Finding a crystal with a chosen effective hole mass among single layers

Among 12 single layers, one with an effective hole mass of 0.8 mₑ is sought. The tolerance is 0.1 mₑ. Calculations run one by one with CP2K 2026.2 and optB88-vdW.

Earlier calculations give the minimum direct gap of each candidate. The table lists these values.

```
candidate    minimum direct gap (eV)
PbSe                            2.07
WMoSe4                          1.42
Ge5Pb3Se5S3                     1.14
WMoO4                           1.75
PbI2                            2.96
PbBi2Te4                        1.32
SnO2                            2.77
HfO2                            5.32
PtO2                            2.11
CdI2                            2.80
Bi5SbTe9                        1.17
WSe2                            1.52
```

For single layers, the minimum direct gap and the effective hole mass tend to rise together. A larger minimum direct gap usually means a larger effective hole mass. The search uses this pattern. The calculation for Ge5Pb3Se5S3 comes first. Its effective hole mass is 0.3 mₑ. This is below the target. The next candidate should have a larger minimum direct gap. The choice is WMoO4 (1.75 eV), which gives 0.8 mₑ. This crystal is the one that was looked for.